The effective hole mass of Al5Ga3As8 (P3m1) as a function of biaxial strain in the (11-20) plane

At what biaxial strain in the (11-20) plane is the effective hole mass of Al5Ga3As8 (P3m1) equal to 0.12 mₑ, within 0.01 mₑ? We settle this with PBE calculations in GPAW 26.7.0. Only the settings -2.4, -1.2, 0, +1.2 and +2.4 % can actually be computed here.

We start at 0 % and get 0.18 mₑ. The value is too high, and one run alone does not show the direction, so we add a run at +1.2 %. Result: 0.15 mₑ. The last two runs, joined by a straight line, point to roughly +2.4 %. We take +2.4 %, the nearest option, which gives 0.12 mₑ. The run at +2.4 % gives 0.12 mₑ, close enough to 0.12 mₑ, and we stop after three runs.